Selecting from crystals of space group Pm-3n by density of states near the Fermi level

Which of 11 crystals of space group Pm-3n has a density of states near the Fermi level of 1.542 states/eV per atom, within 0.040 states/eV per atom? The density of states near the Fermi level is calculated for one candidate at a time with WC in GPAW. The following table gives the mean atomic mass, which is known for all candidates.

| candidate | mean atomic mass (u) |
|---|---|
| Ti3Au | 85.1 |
| Mo3Si | 79.0 |
| OsRe3 | 187.2 |
| OsMo3 | 119.5 |
| Re3Si | 146.7 |
| Zr3Al | 75.2 |
| Zr3Sn | 98.1 |
| Ta3Al | 142.5 |
| Nb3Os | 117.2 |
| AlW3 | 144.6 |
| V3Al | 45.0 |

Earlier results for crystals of space group Pm-3n show that those with a higher mean atomic mass mostly have a lower density of states near the Fermi level. This tendency guides the choice among the candidates.

The first candidate is OsMo3, with a density of states near the Fermi level of 1.032 states/eV per atom. This is too low, so a crystal with a lower mean atomic mass comes next: Zr3Al, whose mean atomic mass is 75.2 u. It gives 1.137 states/eV per atom. With the result below the target, we continue with V3Al, whose mean atomic mass is lower at 45.0 u. It gives 1.961 states/eV per atom. For the wanted crystal, the guiding rule and the computed results point to a mean atomic mass in the range from 45.0 u to 75.2 u. None of the candidates not yet tried lies within that range, and so the search stops after the three runs. The nearest value we obtained was 1.137 states/eV per atom, for Zr3Al.